Calculations with PBEsol in VASP, one candidate at a time, are used to find which of 12 films with (100) faces that contain oxygen has a minimum direct gap of 1.95 eV, within 0.09 eV. We start from known values. The mean nearest-neighbour distance of each candidate has been calculated before, and the table shows the results.

| candidate | crystal structure | film | mean nearest-neighbour distance (Å) |
|---|---|---|---|
| LaZnSbO(100) | P4/nmm | 4.2 Å | 2.41 |
| Bi2O3(100) | P2_1/c | 10.8 Å | 2.17 |
| MgZnCdO3(100) | Imm2 | 8.3 Å | 1.97 |
| ZnSiO3(100) | C2/m | 5.9 Å | 1.81 |
| ScInO3(100) | C2/m | 11.5 Å | 2.05 |
| CuBiSeO(100) | P4/nmm | 7.8 Å | 2.27 |
| NaNO2(100) | Imm2 | 5.3 Å | 1.55 |
| HfTiO4(100) | I-4m2 | 7.8 Å | 1.90 |
| Mg2CdO3(100) | C2/m | 6.6 Å | 2.12 |
| SnSiO4(100) | I-4 | 10.5 Å | 1.70 |
| Ca4SbPO(100) | I4mm | 9.1 Å | 2.53 |
| TeO2(100) | P4_32_12 | 9.6 Å | 1.90 |

We can be guided by a trend seen before in films with (100) faces that contain oxygen: those with a larger mean nearest-neighbour distance mostly have a smaller minimum direct gap.

Our first choice is SnSiO4(100), which gives 2.55 eV. This is too high, so we turn to a crystal with a larger mean nearest-neighbour distance: HfTiO4(100), with 1.90 Å. It gives 3.32 eV. The result for HfTiO4(100) moved away from the target, against the rule of thumb. So the mean nearest-neighbour distance is not all that counts, and we continue. Since the value is too high, we look for a larger mean nearest-neighbour distance. CuBiSeO(100), at 2.27 Å, gives 0.50 eV. From a straight line through the last two results we estimate a mean nearest-neighbour distance of 2.08 Å. The nearest candidate left is ScInO3(100), with 2.05 Å, giving 2.16 eV. The linear estimate from the last two results is a mean nearest-neighbour distance of about 2.08 Å. We take Mg2CdO3(100), whose mean nearest-neighbour distance of 2.12 Å is nearest, and obtain 1.94 eV. Since this crystal meets the target, the search is finished after five runs.